This search runs through 11 crystals that contain lead, one calculation at a time, until one has a net spin moment per atom of 1.97 μB, within 0.06 μB. All calculations use PBEsol in VASP 6.6.1. For each of the candidates, the mean nearest-neighbour distance is known from previous calculations:

| candidate | structure | mean nearest-neighbour distance (Å) |
|---|---|---|
| TbMgPb | half-Heusler | 3.01 |
| Y2MnIrPb2 | P-4m2 | 2.89 |
| Fe4PbAs | P4mm | 2.46 |
| ZrTi2PbO6 | I-42m | 2.07 |
| ZrHfRuPb3O9 | P3m1 | 2.11 |
| NiWPb2O6 | Fm-3m | 2.11 |
| V3Mn3SnPb | P3m1 | 2.52 |
| TiRuPb2O6 | I4/m | 2.10 |
| Co3Pb2S2 | R-3m | 2.31 |
| CaVPbO4 | I4mm | 2.06 |
| MnCo2Pb | Heusler | 2.60 |

Earlier results for crystals that contain lead show that those with a larger mean nearest-neighbour distance mostly have a larger net spin moment per atom as well. This trend guides the choice among the candidates.

For Y2MnIrPb2, tried first, the net spin moment per atom is 0.62 μB.

The last result lies below the target, which calls for a larger mean nearest-neighbour distance. The candidate TbMgPb, at 3.01 Å, yields 1.93 μB.

With this, the target of 1.97 μB is met within the tolerance, and the search among the crystals is over.